I search for the strain along [0001] under uniaxial stress that gives Lu (hcp) a Fermi velocity of 3.07 ×10⁵ m/s (tolerance 0.01 ×10⁵ m/s), calculating with PBE in GPAW. My calculations are restricted to -2.25, -1.5, -0.75 and 0 %, so the answer has to come from those runs.

Run 1, at −0.75 %, gives 3.00 ×10⁵ m/s.

That is too low, and one run does not tell me which way to move, so I try 0 % next. It gives 2.94 ×10⁵ m/s.

A straight line through the last two runs reaches the target at about −1.62 %. The nearest available setting is −1.5 %, which gives 3.07 ×10⁵ m/s.

That is inside the tolerance, and I need no further runs.